Our target is a lattice parameter c of 6.241 Å for PtSi (Pnma), with a tolerance of 0.010 Å. The setting we vary is the share of Pt replaced by Zr, and each run uses r2SCAN in VASP 6.6.1. Only the settings 0, 6.25, 12.5 and 25 % can be used for runs.

The search begins with a run at 0 %, which gives 5.960 Å.

Since the first run already sat at one end of the range and fell short, the search can only continue in one direction. The next run uses 6.25 % and returns 6.050 Å.

The linear estimate from the last two runs is about 19.5 %, so the next run is at 25 %, the nearest available setting. It gives 6.247 Å.

Since this is close enough to 6.241 Å, within the tolerance, no further runs are needed. The search took three runs in total.